## Selection of a crystal by formation energy from crystals that contain yttrium

The target was a formation energy of -1.4720 eV/atom, within 0.0800 eV/atom, among 9 crystals that contain yttrium. Calculations used r2SCAN+D3(BJ) in the unnamed plane-wave code, one candidate at a time.

Each candidate's mean atomic mass was available in advance and is tabulated here.

```
candidate	mean atomic mass (u)
YBr (P-3m1)	84.4
Y2Bi2NCl (P3m1)	107.5
YScGaN3 (P3m1)	40.9
Y3InO6 (Pc)	47.8
Y2Bi2Te3S3 (Pm)	107.5
Y2Bi2AsCl (P3m1)	117.7
Y2Bi2SbCl (P3m1)	125.5
Y2Bi2PCl (P3m1)	110.4
YInO3 (R32)	50.3
```

Earlier results for crystals that contain yttrium showed that those with a higher mean atomic mass mostly had a higher formation energy. This trend guided the choice of candidates. The search began with Y2Bi2SbCl, which gave -0.6952 eV/atom. Since the value exceeded the target, Y2Bi2NCl was chosen for its lower mean atomic mass of 107.5 u. Its result was -0.8956 eV/atom. A linear estimate from the last two results placed the target near a mean atomic mass of 55.7 u. The closest candidate left was YInO3, at 50.3 u, which gave -2.8466 eV/atom. The last two results, joined by a straight line, pointed to a mean atomic mass of about 90.6 u. Among the remaining crystals, YBr was closest at 84.4 u, giving -1.4996 eV/atom. This crystal met the target, so the search stopped here.